The question is which of 8 crystals that contain germanium has a formation energy of -0.36 eV/atom, within 0.07 eV/atom. The formation energy is calculated for one candidate at a time, with MACE-MPA-0 in MACE 0.3.16.

For each candidate, earlier calculations provide the mean nearest-neighbour distance. The table collects these values.

| candidate | mean nearest-neighbour distance (Å) |
|---|---|
| Ge3SnO8 (Cmmm) | 1.927 |
| Co3NiSiGe (Pm) | 2.335 |
| CaGeH2O4 (I-42d) | 1.446 |
| TiNi2PdGe4 (Pm) | 2.450 |
| RhGe (P2_13) | 2.417 |
| Rb3AuGe4 (Pmmn) | 2.933 |
| Mo5Ge6Pb (P3m1) | 2.607 |
| NbReGe4 (C2/m) | 2.716 |

Earlier results for crystals that contain germanium help here. In them, mean nearest-neighbour distance and formation energy mostly increase together. The choice of candidate follows from this.

1. The search begins with Ge3SnO8, which gives -1.76 eV/atom.
2. This result is too low. A crystal with a larger mean nearest-neighbour distance is tried next. That is NbReGe4, with a mean nearest-neighbour distance of 2.716 Å. It gives -0.10 eV/atom.
3. By a straight line through the last two results, the target lies near a mean nearest-neighbour distance of 2.592 Å. We take Mo5Ge6Pb, whose mean nearest-neighbour distance of 2.607 Å is closest among those left. It gives 0.32 eV/atom.
4. Against the rule of thumb, Mo5Ge6Pb moved the value away from the target. The mean nearest-neighbour distance is therefore not the only thing that matters. The search proceeds. Since the result is too high, the next candidate has a smaller mean nearest-neighbour distance. It is Co3NiSiGe, whose mean nearest-neighbour distance is 2.335 Å. The calculation gives -0.33 eV/atom.

This value is close enough to -0.36 eV/atom. The search is complete after four runs.